The volume per atom of Si2N2O (Cmc2_1) should reach 12.413 Å³, within 0.090 Å³. The share of Si replaced by Ge needed for this is found by PBEsol calculations in the unnamed plane-wave code. Runs can be made at 0, 25, 50, 75 and 100 % and at no other settings.

We start at 75 % and obtain 13.347 Å³.

Since the value is too high and one point gives no direction, 50 % is tried next, giving 12.887 Å³.

By linear estimate from the last two runs, the target lies at about 24 %. The run at 25 %, the nearest setting available, gives 12.396 Å³.

This lies within the tolerance, and the search is complete.